## Search for a given minimum direct gap among crystals of space group I-4m2

For 9 crystals of space group I-4m2, the minimum direct gap is calculated successively with SCAN in VASP until one is found with a value of 1.7 eV, within 0.1 eV. The calculations rest on crystal structures obtained beforehand by relaxation with PBEsol. For all candidates, the mean atomic mass is available beforehand and appears in the table that follows.

| candidate | mean atomic mass (u) |
|---|---|
| AlIn2Sb2P | 89 |
| ScAl2N3 | 23 |
| Zn5TeSe2S2 | 68 |
| LiZnAgS2 | 49 |
| MgZn2O3 | 34 |
| Al5SbAs2P2 | 47 |
| Zn7Se2S5 | 55 |
| HfSi2SnO8 | 40 |
| Si3Ge5Sn2 | 68 |

The choice of candidates rests on earlier findings for crystals of space group I-4m2, according to which their mean atomic masses and minimum direct gaps mostly vary in opposite directions. The first calculation concerns AlIn2Sb2P and yields a minimum direct gap of 0.5 eV. Because this value is below the target, the next calculation concerns Zn5TeSe2S2, whose mean atomic mass is lower, at 68 u. It returns 1.6 eV. The value lies within the tolerance of the target, and the crystal sought has been identified after two runs.